**A target mean nearest-neighbour distance among crystals of space group Cm**

For 13 crystals of space group Cm, the mean nearest-neighbour distance is calculated with SevenNet-l3i5 in SevenNet, candidate by candidate, until one reaches 2.4764 Å within 0.0300 Å.

Each candidate's mean atomic mass is available in advance and appears in the table below.

```
candidate,mean atomic mass (u)
BaZr2PbO6,62.30
AlIn2B2P5,43.31
Mg2GeSe2O2,44.45
MgCd7O8,58.70
SiSnC2,42.70
Sc3ZrHf4Si4Ge4,83.93
Y3Sc2InN6,46.29
NbW2Mo2,130.50
La2LuScO6,59.37
MgZn4CdO6,41.19
In8PN7,65.47
La2SiGeO7,44.59
AlGa2Cd3Bi3Te3,126.12
```

Among crystals of space group Cm, a higher mean atomic mass mostly goes with a larger mean nearest-neighbour distance, according to earlier results. This guides the choice of candidates.

The first run, for Sc3ZrHf4Si4Ge4, yields a mean nearest-neighbour distance of 2.6488 Å. Since the value is above the target, a crystal with a lower mean atomic mass is chosen next. This is BaZr2PbO6, at 62.30 u, and it gives 2.1852 Å. A straight line through the last two results puts the target at a mean atomic mass of about 75.89 u. Of the remaining candidates, In8PN7 comes nearest, at 65.47 u, and gives 2.2060 Å. The search ends without a match. Based on the results so far and the rule that guided the search, the wanted crystal should have a mean atomic mass between 65.47 u and 83.93 u, but none of the untried candidates falls in this range. The closest result came from Sc3ZrHf4Si4Ge4, with 2.6488 Å.